### On the choice of biaxial strain in the (0001) plane that gives Si4Ge7Sn (P3m1) a desired density

We ask what biaxial strain in the (0001) plane brings the density of Si4Ge7Sn (P3m1) to 4.26 g/cm³, allowing a deviation of 0.01 g/cm³. The answer is sought through calculations with PET-MAD-S 1.6 in UPET 0.3.1. The calculations, however, can be carried out only at the settings 0, +1, +2 and +3 %, and the answer must therefore be sought among these values.

We begin at 0 %, where the calculation gives 4.47 g/cm³. It is known that stretching a crystal usually lowers its density. With the current value too high, this fixes the side on which the search must continue, and the run with +1 % returned 4.40 g/cm³. Taking the last two results as lying on a straight line gives an estimate of about +3.0 % for the target. The closest setting available is +3 %, where the calculation gives 4.26 g/cm³. The result falls within the tolerance of the target, and the search is complete after three runs.